## Searching films with (110) faces that contain hydrogen for a chosen ionisation energy

Which of 13 films with (110) faces that contain hydrogen has an ionisation energy of 5.13 eV, within 0.10 eV? To find out, the ionisation energy is calculated with PBEsol in Quantum ESPRESSO, one candidate at a time. Each candidate's band gap has been calculated before. The values are as follows.

| candidate | crystal structure | film | band gap (eV) |
|---|---|---|---|
| KH(110) | rock salt | 4.0 Å | 2.555 |
| NaHO(110) | P2_1/m | 9.4 Å | 2.885 |
| Li3Al3H2F10(110) | – | 9 Å, H at the surface | 5.532 |
| Mg3HF5(110) | – | 10 Å, H at the surface | 3.607 |
| Rb4HCl3(110) | P4/mmm | 16.2 Å | 2.969 |
| Cs2PtH6(110) | Fm-3m | 9.4 Å | 3.698 |
| Na4H3F(110) | P4/mmm | 4.7 Å | 3.236 |
| RbH(110) | rock salt | 8.4 Å | 2.279 |
| KHS(110) | P2_1/m | 9.5 Å | 3.202 |
| Na2PtH6(110) | Fm-3m | 10.2 Å | 3.538 |
| BaAlAgH6(110) | F-43m | 10.8 Å | 0.610 |
| CaH2(110) | fluorite | 5.7 Å | 1.269 |
| LaH3(110) | Fm-3m | 7.8 Å | 0.904 |

The search is guided by earlier results for films with (110) faces that contain hydrogen, in which a larger band gap usually came with a higher ionisation energy.

For NaHO(110), the first candidate, the result is 4.30 eV. The result lies below the target. We move to a crystal with a larger band gap, Cs2PtH6(110) (3.698 eV), and get 5.17 eV. This is the crystal the search was looking for, found after two runs.